Calculations with PBEsol in SIESTA 5.4.2 were used to find the pressure that brought the lattice parameter a of Co2Ni2RuSi10 (R3m) to 3.777 Å, within 0.002 Å. Only the settings 0, 1.5, 3 and 4.5 GPa were available for runs.

The first run, at 0 GPa, gave 3.790 Å. Since the value was too high and pressure usually shortens the lattice parameters, the setting was moved to 3 GPa. That run gave 3.767 Å. A straight line through the last two runs reached the target at about 1.7 GPa. The nearest available setting was 1.5 GPa, which gave 3.778 Å. This result was close enough to the target of 3.777 Å, within the tolerance, and the search was finished.

Each run described above is listed here in the order it was done.

| pressure (GPa) | a (Å) |
|---|---|
| 0 | 3.790 |
| 3 | 3.767 |
| 1.5 | 3.778 |